I used HSE06@PBE in GPAW to find which of 10 crystals with the cubic perovskite structure reaches a minimum direct gap of 3.0 eV. The tolerance was 0.2 eV, and each run covered one candidate. The geometries come from an earlier relaxation with PBEsol. That is not the method behind the values here. The mean atomic mass is already known for each candidate. Here it is:

| candidate | mean atomic mass (u) |
|---|---|
| GaBiO3 | 65.34 |
| MgSnO3 | 38.20 |
| CsCaBr3 | 82.54 |
| KCaF3 | 27.23 |
| BaLiF3 | 40.25 |
| CsGeBr3 | 89.05 |
| MgHfO3 | 50.16 |
| SrSnO3 | 50.87 |
| SrZrO3 | 45.37 |
| CaSnO3 | 41.36 |

I went by a trend seen in earlier results for crystals with the cubic perovskite structure. Those with a higher mean atomic mass mostly have a smaller minimum direct gap. SrZrO3 came first. Its minimum direct gap is 5.6 eV. The value is too high. Next came SrSnO3, with a higher mean atomic mass of 50.87 u. That gives 4.0 eV. That is too high. So the next candidate has a higher mean atomic mass: GaBiO3, at 65.34 u. It gives 3.0 eV. That settles it, after three runs in total.